The question is at which share of Ga replaced by Sn the lattice parameter a of CaGa (Cmcm) reaches 4.50 Å, within 0.02 Å. We answer it with PBE calculations in SIESTA 5.4.2. The available runs are at 0, 8.33, 12.5 and 25 % only.

Starting from 12.5 %, we obtain 4.27 Å. Too low, and with a single point the direction is unclear. A second run at 8.33 % gives 4.16 Å.

Fit a straight line to the last two results and the target lands at roughly 21.2 %. At 25 %, the nearest setting, we get 4.51 Å. That is inside the tolerance. No further runs are needed.